# Finding the biaxial strain in the (11-20) plane that gives AlGaAsP (R3m) a chosen volume per atom

The question was at which biaxial strain in the (11-20) plane the volume per atom of AlGaAsP (R3m) reached 21.638 Å³, within 0.030 Å³. We answered it with PET-OMAD-S calculations in UPET 0.3.1. We could run the calculations at -1, -0.5, 0, +0.5 and +1 % and at no other settings.

At 0 %, the first run gave 21.505 Å³. Stretching a crystal usually gives it more volume. The value so far was too low, so this fixed the side to search. We ran +0.5 % and obtained 21.658 Å³.

The target of 21.638 Å³ was met at +0.5 %, with 21.658 Å³. That took two runs. The runs, interpolated, put exactly 21.638 Å³ at about +0.435 %.